Which of these 11 crystals of three elements has a refractive index of 1.917, within 0.040? The refractive index is calculated with r2SCAN in the unnamed plane-wave code, one candidate at a time.

The table below lists the minimum direct gap of each candidate, as found in earlier calculations.

```
candidate	structure	minimum direct gap (eV)
LuYF6	P2/m	7.61
Mg3ZnTe4	P-43m	2.42
Mg4Se3S	P-6m2	2.90
SrZrO3	I4/mcm	4.30
LaNbS4	I4_1/a	1.58
SrCa2As2	P-3m1	2.30
YAuO2	P6_3/mmc	3.07
Na2CO3	C2/m	4.88
LiNbO3	C2/c	4.13
La3NbO7	Pnma	3.46
Si5PbN8	R-3m	1.56
```

In earlier results for crystals of three elements, the ones with a larger minimum direct gap have mostly had a lower refractive index. We use this to pick the next candidate.

1. The search begins with La3NbO7, at 2.140.
2. That is too high, so next comes a crystal with a larger minimum direct gap: SrZrO3, at 4.30 eV. It gives 2.061.
3. The result is above the target, so the next candidate should have a larger minimum direct gap. Na2CO3, with 4.88 eV, comes out at 1.508.

This search comes up empty. The results from three runs and the selection rule put the wanted minimum direct gap between 4.30 eV and 4.88 eV, and no remaining candidate has a value in that span. For reference, the closest was SrZrO3 at 2.061.